At what biaxial strain in the (0001) plane does the in-plane stress of WS2 (P6_3/mmc) come to 3.794 GPa (within 0.800 GPa)? To find out, we ran LDA calculations in SIESTA 5.4.2. The available settings are -2.4, -1.2, +1.2 and +2.4 %, and no others can be run.

Starting at −2.4 %, we get −8.153 GPa.

Running −1.2 % next gives −3.933 GPa. The choice of side comes from the fact that more stretching needs more tensile stress, and the value before it was too low.

The last two runs, joined by a straight line, point to about +1.0 %. So we take +1.2 %, the closest available setting, which gives 3.594 GPa.

That lands within the tolerance, so we are done after three runs.